Using r2SCAN+rVV10 in VASP, we calculate the elastic constant C11 of one candidate after another from 13 crystals of space group R-3m until one comes within 10.0 GPa of 94.8 GPa.

Each candidate's volume per atom, known from earlier work of this kind, is given in the table that follows.

| candidate | volume per atom (Å³) |
|---|---|
| GaInN2 | 11.0 |
| GeSnN2 | 12.8 |
| Bi2Te2Se | 33.1 |
| HfGeN2 | 12.6 |
| SnPbBr4 | 34.3 |
| InAuO2 | 14.7 |
| Sc2Te2Se | 27.6 |
| ZrGeN2 | 12.9 |
| ScGaN2 | 10.4 |
| CoCl2 | 20.4 |
| SnPbI4 | 41.6 |
| InAgO2 | 14.6 |
| As2Te2Se | 26.7 |

Among crystals of space group R-3m, a larger volume per atom has mostly gone together with a lower elastic constant C11 in earlier results, and this is used to choose among the candidates.

1. Starting with GaInN2, we obtain an elastic constant C11 of 375.2 GPa.
2. That is too high, so the next candidate is a crystal with a larger volume per atom: Bi2Te2Se, whose volume per atom is 33.1 Å³. It gives 75.9 GPa.
3. The result is below the target. We therefore move to a smaller volume per atom and take Sc2Te2Se (27.6 Å³), which gives 88.3 GPa.

That matches the target, 94.8 GPa, and the search ends here.